Minimum optical phonon frequency of CdCN2 (R-3m) as a function of biaxial strain in the (0001) plane

For CdCN2 (R-3m), the biaxial strain in the (0001) plane is sought that gives a minimum optical phonon frequency of 199.3 cm⁻¹ to within 0.5 cm⁻¹. Each setting is evaluated with r2SCAN in the unnamed plane-wave code. Runs can be carried out at -1, -0.5, 0, +0.5 and +1 %, and at no other settings.

At 0 %, the initial calculation yields 194.3 cm⁻¹. Too low a value after one run leaves the direction open, so +1 % is tried next and gives 188.9 cm⁻¹. The last two runs, joined by a straight line, point to roughly -0.93 %. Since -1 % is the nearest setting available, it is calculated next and gives 199.3 cm⁻¹. With this value inside the tolerance, no further runs are needed.